### Band gap as the selection criterion among crystals that contain magnesium

This search looked for a band gap of 2.13 eV, within 0.10 eV, among 8 crystals that contain magnesium. The band gap was computed candidate by candidate with PBE in GPAW. Values of formation energy for all candidates were available from earlier calculations and are tabulated below.

```
candidate   structure  formation energy (eV/atom)
MgHgSe2          P3m1                      −0.737
Mg2SiSnN4          C2                      −0.681
MgCdGe2P4         I-4                      −0.235
Mg8ZnCdO10       P2/m                      −2.348
Mg2AgGe         F-43m                       0.010
Mg2NbAlS6          R3                      −1.097
MgZnBr4          Cmmm                      −1.188
CaMgS2           R-3m                      −1.781
```

The choice of candidates followed a trend seen in earlier results for crystals that contain magnesium: where the formation energy was higher, the band gap was mostly smaller.

1. The search began with Mg8ZnCdO10, which gave 2.72 eV.
2. The result lay above the target. The next candidate, CaMgS2, had a higher formation energy (−1.781 eV/atom) and gave 2.78 eV.
3. The rule of thumb failed for CaMgS2, whose result lay further from the target. The formation energy was therefore not the whole story, and the search proceeded. Since the value exceeded the target, MgZnBr4 was chosen for its higher formation energy of −1.188 eV/atom. Its result was 2.17 eV.

The match was found here, after three runs.